### The bulk modulus of crystals of space group P312 and a search for a target value

There are 12 crystals of space group P312 to choose from. The aim is a bulk modulus of 269.1 GPa, within 10.0 GPa. Candidates are calculated one after the other with PET-OMat-S in UPET.

For each candidate, earlier calculations provide the mean nearest-neighbour distance. The table collects these values.

```
candidate   mean nearest-neighbour distance (Å)
LaZrTaO6                                  2.071
TiMoN2                                    2.153
TaMnAl10                                  2.719
Li2FeP2Te6                                2.567
TiNbAl10                                  2.804
Al10NiW                                   2.739
CaSnPbCl6                                 2.819
TiTaAl10                                  2.802
Zr4Al2CN                                  2.462
TaCrAl10                                  2.737
TiAl10W                                   2.771
CdSnPbCl6                                 2.742
```

Among crystals of space group P312, a larger mean nearest-neighbour distance mostly goes with a lower bulk modulus. Earlier results show this. We use it to choose the next candidate. The first candidate is TiAl10W. Its bulk modulus comes out at 106.0 GPa. The value is too low. We therefore choose a crystal with a smaller mean nearest-neighbour distance. That crystal is TiMoN2, with 2.153 Å. It gives 298.6 GPa. The value is too high. We therefore choose a crystal with a larger mean nearest-neighbour distance. That crystal is Zr4Al2CN, with 2.462 Å. It gives 124.2 GPa. The closest result of the search was 298.6 GPa, found for TiMoN2. By the guiding rule and the values obtained, the wanted mean nearest-neighbour distance lies between 2.153 Å and 2.462 Å. None of the untried candidates reaches that range. The search ends at this point.